The lattice parameter a of Co (fcc) was to be brought to 3.5025 Å, within 0.0050 Å, by choice of the pressure. The runs used PBE in VASP 6.6.1. Only the settings 0, 5, 10 and 20 GPa were available for the runs.

At 20 GPa, the first run gave 3.4254 Å. So far the value had been too low. It is known that pressure usually shortens the lattice parameters. On that basis 10 GPa was chosen next, and it gave 3.4656 Å.

A straight line through the last two runs reached the target at about 0.8 GPa. The nearest setting available, 0 GPa, gave 3.5142 Å. Since the target fell between the runs at 0 GPa and 10 GPa, 5 GPa was tried next and gave 3.4886 Å. The search ended without a match. The settings 0 GPa and 5 GPa are neighbours, and their results bracketed 3.5025 Å, yet both fell outside the tolerance. The nearest was 0 GPa, at 3.5142 Å. Linear interpolation between them placed the target at about 2.3 GPa.